Share of Mn replaced by Fe as a handle on the density of LiMnAsO4 (Pnma)

The question here is which share of Mn replaced by Fe brings the density of LiMnAsO4 (Pnma) to 3.927 g/cm³, with a tolerance of 0.008 g/cm³. The runs were done with CHGNet 0.3.0 in the chgnet package. Runs are possible only at the following settings: 0, 25, 50, 75 and 100 %.

Our first run is at 75 %. It yields 4.049 g/cm³. Too high so far, and with one point the direction is unknown. The run at 100 % gives 4.093 g/cm³.

A linear estimate from the last two runs puts the target near 6 %. We run at 0 %, the closest setting available, and get 3.925 g/cm³. That is within the tolerance, which ends the search after three runs.